A target electron affinity among films that contain nitrogen

The aim is to find which of 13 films that contain nitrogen has an electron affinity of 3.93 eV, within 0.10 eV. The electron affinity is calculated for one candidate at a time with LDA in Quantum ESPRESSO 7.5. The crystal structures had been relaxed with PBEsol before these calculations. The band gap of each candidate is known from earlier calculations and is listed in the table below.

| candidate | crystal structure | film | band gap (eV) |
|---|---|---|---|
| NbNO(001) | P2_1/c | 5.1 Å | 1.629 |
| Ca2HN(10-10) | P-3m1 | 6.0 Å | 1.917 |
| ScAlN2(110) | P4/mmm | 8.6 Å | 1.270 |
| GaInN2(010) | Pmc2_1 | 17.5 Å | 0.536 |
| ScN(110) | rock salt | 9.5 Å | 0.313 |
| AlBAsN(010) | Cm | 6.6 Å | 0.923 |
| BN(11-20) | wurtzite | 5.1 Å | 3.808 |
| Ge15Sb2N18(0001) | – | 8 Å, Sb at the surface | 0.709 |
| Si3N4(0001) | P6_3/m | 4.4 Å | 1.262 |
| AlGa2N3(010) | Immm | 8.3 Å | 0.845 |
| NaSi2N3(110) | Cmc2_1 | 4.8 Å | 2.820 |
| Ga2PN(100) | Pmn2_1 | 7.0 Å | 1.848 |
| Ge3N4(0001) | P6_3/m | 7.7 Å | 0.825 |

Among films that contain nitrogen, a larger band gap has mostly come with a smaller electron affinity in earlier results. The search used this to decide which candidate to try. NaSi2N3(110) is calculated first, with a result of 1.71 eV. Because this is too low, we move to a smaller band gap and calculate Si3N4(0001), whose band gap is 1.262 eV. This gives 4.85 eV. A linear estimate from the last two results points to a band gap of about 1.718 eV. The closest remaining candidate is NbNO(001), with 1.629 eV, which gives 5.51 eV. The result of NbNO(001) goes against the rule of thumb and lies further from the target, so the band gap does not explain everything. The search continues. Since the value is too high, the next candidate is Ca2HN(10-10), with a larger band gap of 1.917 eV. Its result is 1.90 eV. A straight line through the last two results suggests a band gap near 1.755 eV. Of those remaining, Ga2PN(100) (1.848 eV) is closest, and it gives 3.98 eV. The search stopped here, since this crystal gives the required value within the tolerance.